Calculations with PBE+D3(BJ) (VASP 6.6.1) were used to establish which share of O replaced by N brings the maximum gap near the Fermi level of AlInO3 (R3m) to 2.1 eV, with a tolerance of 0.1 eV. Only the settings 0, 4.76, 8.33 and 16.67 % were accessible in the calculations.

The search begins at 8.33 %, where the result is 1.6 eV.

A second run at 4.76 % is needed, since the first value lies below the target and says nothing about the direction. It returns 1.7 eV.

Moving in the same direction but further, to 0 %, yields 2.1 eV.

The result meets the target of 2.1 eV within the tolerance, which ends the search.